Calculations with PBE in VASP are used to find the strain along a shortest lattice vector under uniaxial stress at which SnPbCl4 (single layer) has a band gap of 2.450 eV. A deviation of up to 0.006 eV is accepted. Runs can only be done at 0, +1, +2 and +4 %.

A first run at +1 % gives 2.468 eV. The value lies above the target. Since the direction is not yet known, a second run follows at +4 %. It gives 2.383 eV. A straight line through the last two runs reaches the target at about +1.6 %. The nearest available setting is +2 %, which gives 2.439 eV. No available setting meets the target. The neighbouring settings +1 % and +2 % give results on either side of 2.450 eV, but both miss the tolerance. Closest is +2 %, at 2.439 eV. Linear interpolation puts the target at about +1.6 %.